### Selecting among crystals that contain platinum a crystal with a chosen volume per atom

The task is to find, among 13 crystals that contain platinum, a crystal whose volume per atom is 11.90 Å³, allowing a deviation of 0.20 Å³. We calculate the candidates one after another with SevenNet-l3i5 in SevenNet 0.13.0. The table below gives the mean atomic mass of each candidate, which is known in advance.

```
candidate,structure,mean atomic mass (u)
Al4CoNiPt2,Pm,76.96
Fe2Ni8PdPt,Pm,73.56
MnFeNi3Pt3,P-4m2,109.01
Cu2Pt2Te3S,I4/mmm,116.51
FePt3,P4/mmm,160.27
Cr3Pt,P6_3/mmc,87.77
LaNi2Pt3,Cmmm,140.26
Co2PdPt,P4mm,104.84
Na2PtH6,Fm-3m,27.46
MnPt,P4/mmm,125.01
Co4NiCu2Pt,P2/m,77.07
FeCoNi4Pt2,Pmmm,92.46
NiPdPt2,Pmmm,138.82
```

It helps to know a trend seen in earlier results for crystals that contain platinum: a higher mean atomic mass usually comes with a larger volume per atom. We rely on this trend when picking candidates.

1. For the first run we choose Cu2Pt2Te3S, and obtain 19.92 Å³.
2. This is too high, so we next choose a crystal with a lower mean atomic mass: Na2PtH6, whose mean atomic mass is 27.46 u. It gives 11.04 Å³.
3. Since the value is too low, the next candidate should have a higher mean atomic mass. We take Al4CoNiPt2 (76.96 u) and find 13.46 Å³.
4. Since the value is too high, the next candidate should have a lower mean atomic mass. We take Fe2Ni8PdPt (73.56 u) and find 11.72 Å³.

With this result we have found the crystal we were looking for, and no further candidates need to be examined.